Using VASP with PBEsol, the volume per atom is calculated for candidates from 12 crystals of space group I-4m2, one at a time, until one reaches 12.2 Å³ within 0.7 Å³.

For each candidate, the mean atomic mass is available in advance, as follows.

```
candidate,mean atomic mass (u)
InSi2SbO8,35.1
Zn3Te2S,80.6
Ga2InSbN2,67.3
GaIn2Sb2P,95.6
CaMnCoP2,43.2
AlCoCuAg,64.3
ZnHg2S3,93.8
In5Bi2P3,108.5
ZrSi2SnO8,32.8
In3As2N,84.7
NaLu2CuO4,62.6
LaCoAuGe2,108.0
```

Previous results show a tendency, within crystals of space group I-4m2, for a higher mean atomic mass to go with a larger volume per atom. This informs the order in which candidates are examined.

First to be calculated is AlCoCuAg, with a volume per atom of 13.0 Å³. The result lies above the target. The next choice, NaLu2CuO4, has a lower mean atomic mass of 62.6 u and gives 12.3 Å³. This meets the target of 12.2 Å³ to within tolerance, and the search among the crystals ends.